This section looks for the strain along [001] under uniaxial stress that gives Ba2ZrNbO6 (P4/mmm) a volume per atom of 14.20 Å³, within 0.02 Å³. All runs use PBE in GPAW. Calculations are available only at -4.5, -3, -1.5 and 0 %.

Run 1 is at 0 % and gives 14.54 Å³. A result that is too high calls for a change of setting. The change is chosen because stretching a crystal usually gives it more volume. -3 % is taken next. It yields 14.31 Å³.

A linear estimate from the last two runs puts the target near -4.4 %. The closest setting that can be used is -4.5 %. The run there gives 14.20 Å³. The target of 14.20 Å³ is reached within the tolerance. The search ends after three runs.

For reference, the following table gives every run in the order in which it was made.

| strain (%) | volume per atom (Å³) |
|---|---|
| 0 | 14.54 |
| -3 | 14.31 |
| -4.5 | 14.20 |